At what strain along [11-20] under uniaxial stress does the transverse strain of LaAl2B (P6_222) come to -0.482 %, within 0.060 %? Calculations with PET-OMAD-S in UPET answer this. The runs are restricted to -2, -1, +1 and +2 %.

At +2 % the result is -0.589 %. The result is too low, and because a crystal that is stretched in one direction usually shrinks across it, the correction points toward -1 %. The run there gives 0.303 %. The runs at -1 % and +2 % enclose the target, and +1 %, lying between them, gives -0.297 %. No available setting reaches the target of -0.482 %. The neighbouring settings +1 % and +2 % give results on either side of it, but neither lies within the tolerance. The closest is +2 %, with -0.589 %, and a straight line between the two results reaches the target at about +1.6 %.

A complete list of the runs, in the order made, follows.

| strain (%) | transverse strain (%) |
|---|---|
| 2 | -0.589 |
| -1 | 0.303 |
| 1 | -0.297 |